At which biaxial strain in the (010) plane does the strain normal to the plane of Al4NiPt2Ru (Cmmm) reach 2.5 %, within 0.3 %? This is answered by calculations with r2SCAN in VASP. Calculations are available only at the following settings: -2, -1, +1 and +2 %.

At -1 %, the starting point, the calculation gives 1.3 %. The value so far is too low. Since a crystal that is stretched in a plane usually gets thinner across it, the next run moves to -2 %, which gives 2.6 %. The deviation from the target is now within the tolerance. The search therefore ends after two runs. Between the runs, an interpolation places the exact value of 2.5 % near -1.92 %.